### Screening crystals of space group R-3m for a target volume per atom

Which of 10 crystals of space group R-3m has a volume per atom of 9.7 Å³, within 1.0 Å³? To answer this, the volume per atom of one candidate after another is calculated with PBE+D4 in VASP.

Each candidate's mean atomic mass, which is already available, is given in the table below.

```
candidate	mean atomic mass (u)
SnO2	50.2
K4HgGe2	71.7
CaIrN2	65.1
Bi4Te3	174.1
As	74.9
BiTe	168.3
NaCrO2	26.7
CoO	37.5
Sb	121.8
Bi	209.0
```

The search is guided by a trend seen in earlier results for crystals of space group R-3m, where a higher mean atomic mass mostly comes with a larger volume per atom.

1. The first candidate is As, and its volume per atom comes out as 20.9 Å³.
2. To bring the value down toward the target, we move to a lower mean atomic mass with NaCrO2, whose mean atomic mass is 26.7 u. Its result is 10.3 Å³.

This crystal is therefore the one that was looked for, and the search ends here.